For InAgBi2 (Immm), the aim is a mean nearest-neighbour distance of 3.0242 Å within 0.0020 Å, reached by varying the biaxial strain in the (001) plane. The runs use PBE in VASP. Runs can be carried out at -2, -1, 0, +1 and +2 %, and at no other setting.

A first calculation at -2 % yields 2.9963 Å. The value obtained so far is too low. Since stretching a crystal usually moves its atoms apart, the next run uses -1 %, which gives 3.0044 Å. By a linear estimate through the last two points, the target lies at about +1.4 %. The next run therefore uses +1 % and gives 3.0228 Å. This value lies within the tolerance of the target, so the search stops here.